This part asks at which pressure the lattice parameter b of ZrTi2TaSi4 (Pmmm) comes to 4.4427 Å, with a tolerance of 0.0060 Å. To answer this, calculations were run with PBEsol in VASP. It should be kept in mind that runs are possible only at 0, 2, 4, 6 and 8 GPa.

A first run is made at 6 GPa, and it gives 4.3412 Å. At this stage the value is too low. Since pressure usually shortens the lattice parameters, the search moved to 4 GPa, and the calculation there gave 4.3728 Å.

The last two results suggest, using a straight line, that the target lies at about −0.4 GPa. The run at 0 GPa, the nearest available setting, gives 4.4417 Å. This result is close enough to the target of 4.4427 Å, and the search stops after three runs.

To make the steps easier to follow, every run described above is listed in the table below in the order it was made.

\begin{tabular}{lr}
\hline
pressure (GPa) & b (Å) \\
\hline
6 & 4.3412 \\
4 & 4.3728 \\
0 & 4.4417 \\
\hline
\end{tabular}